A target substitution energy among mercury-doped crystals that contain antimony

Which of 10 mercury-doped crystals that contain antimony has a substitution energy of 0.35 eV, within 0.02 eV? We answer this one candidate at a time. Each calculation uses MACE-MPA-0 in MACE 0.3.16.

The table gives the distance to the site's neighbours for each candidate. These values come from earlier calculations.

| candidate | crystal structure | defect | mean distance to neighbours (Å) |
|---|---|---|---|
| Ga2SbAs | R3m | Hg-doped, cell of 28 atoms | 2.7249 |
| Ga4B2SbP5 | P3m1 | Hg-doped, cell of 48 atoms | 2.4651 |
| Al5InSb6 | C222 | Hg-doped, cell of 24 atoms | 2.8172 |
| Ga2In2SbAs3 | R3m | Hg-doped, cell of 32 atoms | 2.6778 |
| GaIn2SbAs2 | P3m1 | Hg-doped, cell of 36 atoms | 2.7718 |
| BeAuSb | P6_3mc | Hg-doped, cell of 24 atoms | 2.7525 |
| AlGaSbAs | Pmm2 | Hg-doped, cell of 32 atoms | 2.7294 |
| Ba2ZnSb2 | Ibam | Hg-doped, cell of 30 atoms | 2.9516 |
| AlGaIn2Sb3As | Cm | Hg-doped, cell of 32 atoms | 2.7744 |
| InSb | zinc blende | Hg-doped, cell of 32 atoms | 2.8376 |

We limit the rule to mercury-doped crystals that contain antimony. For these, earlier results show that a larger distance to the site's neighbours mostly means a lower substitution energy. The next candidate is chosen accordingly. The first candidate is Hg-doped Ga2In2SbAs3. Its substitution energy comes out as 0.75 eV. This is too high. So a crystal with a larger distance to the site's neighbours comes next. That is Hg-doped AlGaIn2Sb3As, with a distance to the site's neighbours of 2.7744 Å. It gives 0.53 eV. The last two results define a straight line. It reaches the target at a distance to the site's neighbours of roughly 2.8534 Å. The nearest candidate left is Hg-doped InSb, at 2.8376 Å, which gives 0.43 eV. Too high. The next candidate needs a larger distance to the site's neighbours. We take Hg-doped Ba2ZnSb2, at 2.9516 Å. The result is 0.36 eV. This crystal is the one we were looking for. The search ends.